Searching crystals of space group R32 for a chosen maximum zone-centre phonon frequency without LO shift

We have 11 crystals of space group R32 and want one whose maximum zone-centre phonon frequency without LO shift is 724.14 cm⁻¹, give or take 10.00 cm⁻¹. The maximum zone-centre phonon frequency without LO shift is calculated with SevenNet 0.13.0 at the SevenNet-l3i5 level, one crystal at a time.

Earlier calculations give the mean nearest-neighbour distance for every candidate, as shown here.

```
candidate  mean nearest-neighbour distance (Å)
BaZrAl2O6                                2.015
SrZrAl2O6                                1.974
Al2PbB2O7                                1.562
SrHfAl2O6                                1.967
SrTiAl2O6                                1.913
AlInS3                                   2.477
BaHfTi2O6                                2.034
Sc3AlO6                                  1.995
SrZrTi2O6                                2.045
HgGeO3                                   2.016
CaSc2ZrO6                                2.053
```

A helpful pattern from earlier results on crystals of space group R32 is that a larger mean nearest-neighbour distance usually comes with a lower maximum zone-centre phonon frequency without LO shift. We follow it when choosing.

Our first calculation is for CaSc2ZrO6, and it gives 685.20 cm⁻¹. Since the value is too low, we look for a smaller mean nearest-neighbour distance. BaZrAl2O6 has 2.015 Å, and its result is 719.98 cm⁻¹. This is close enough, so this crystal is our answer after two runs.